## Finding the biaxial strain in the (110) plane at which La3In4Ge (I4/mcm) has a desired mean nearest-neighbour distance

The aim was to find the biaxial strain in the (110) plane at which La3In4Ge (I4/mcm) attained a mean nearest-neighbour distance of 3.0104 Å within 0.0010 Å. Calculations were performed with PBEsol in VASP. Only the settings -0.75, 0, +0.75 and +1.5 % were available for the calculations.

The search began at 0 %, which gave 3.0131 Å.

The result was too high, so the next setting was taken on the side indicated by the relation that stretching a crystal usually moves its atoms apart. -0.75 % was then calculated, giving 3.0060 Å.

No available setting met the target. The target of 3.0104 Å lay between the results for -0.75 % and 0 %, which are neighbouring settings, but neither result fell within the tolerance. The closest was 0 %, with 3.0131 Å. Linear interpolation between the two results placed the target at about -0.29 %.